Which of 8 crystals of space group R3 has a band gap of 4.349 eV, within 0.200 eV? The band gap is calculated with SCAN in GPAW, one candidate at a time. Below is the volume per atom of each candidate, taken from earlier calculations.

```
candidate  volume per atom (Å³)
Ru4SiGe3                 13.785
CsKPbH6O6                11.976
CsKGeH6O6                11.056
Ru4SiPb3                 17.430
ZnCdSn2O6                12.066
MgCdSn2O6                11.996
CsKHfH6O6                11.693
CsKSnH6O6                11.619
```

Earlier data on crystals of space group R3 show that the band gap is mostly smaller where the volume per atom is larger. This holds for crystals of space group R3 and directs the search. A first calculation for Ru4SiGe3 yields 0.237 eV. This is too low, so a crystal with a smaller volume per atom is next: CsKGeH6O6, at 11.056 Å³. It gives 4.573 eV. Linear estimation places the target at a volume per atom near 11.197 Å³. Among the candidates left, CsKSnH6O6 lies nearest, at 11.619 Å³, and its result is 4.340 eV. This is the crystal sought. The search took three runs.